### Selecting a crystal by maximum zone-centre phonon frequency without LO shift from a set of elemental crystals

Using PET-OMAD-S calculations in UPET, one crystal at a time, we look among 15 elemental crystals for a maximum zone-centre phonon frequency without LO shift of 446 cm⁻¹, within 20 cm⁻¹.

Earlier calculations give the mean nearest-neighbour distance of each candidate, as listed in the table below.

```
candidate  structure  mean nearest-neighbour distance (Å)
Al               hcp                                 2.82
Pt          P6_3/mmc                                 2.74
Cs               hcp                                 5.46
Sn              Ia-3                                 2.85
Se            P3_221                                 2.44
Rb               hcp                                 4.95
Nb               hcp                                 2.84
Sn              Cmcm                                 2.82
Sc               hcp                                 3.17
C               Ia-3                                 1.46
Pd               hcp                                 2.72
Si           diamond                                 2.35
Bi              R-3m                                 3.08
P               R-3m                                 2.30
S             P3_221                                 2.08
```

Earlier results for elemental crystals show that mean nearest-neighbour distance and maximum zone-centre phonon frequency without LO shift mostly move in opposite directions, so that a larger mean nearest-neighbour distance tends to go with a smaller value of maximum zone-centre phonon frequency without LO shift. We use this to guide the choice among the candidates.

1. The first candidate is Bi, and its maximum zone-centre phonon frequency without LO shift comes out as 91 cm⁻¹.
2. The value lies below the target, so the next candidate should have a smaller mean nearest-neighbour distance. We take S, with 2.08 Å, and obtain 450 cm⁻¹.

The result meets the condition, so this is the crystal sought, found after two runs.